Which of 9 crystals of space group Fd-3m has a maximum zone-centre phonon frequency without LO shift of 185.03 cm⁻¹, within 20.00 cm⁻¹? To find out, we calculate the maximum zone-centre phonon frequency without LO shift with PET-OMat-S in UPET, one candidate at a time.

We begin with what earlier calculations tell us: the mean nearest-neighbour distance of every candidate, shown in the table below.

```
candidate  mean nearest-neighbour distance (Å)
RbOs2S6                                   2.48
CsOs2S6                                   2.49
MgAl                                      2.94
Zn3O4                                     2.00
La2Ti2O7                                  2.08
KOs2S6                                    2.48
NaAu                                      2.99
ZnAu                                      2.78
Al2Si2O7                                  1.82
```

Earlier results for crystals of space group Fd-3m show that those with a larger mean nearest-neighbour distance mostly have a lower maximum zone-centre phonon frequency without LO shift. We used this to guide our choice of candidates.

We begin the search with MgAl and obtain a maximum zone-centre phonon frequency without LO shift of 261.14 cm⁻¹. We need to bring the value down, so the next crystal should have a larger mean nearest-neighbour distance. We pick NaAu (2.99 Å) and get 189.48 cm⁻¹. With 189.48 cm⁻¹, NaAu is a crystal that meets the target. That took two runs.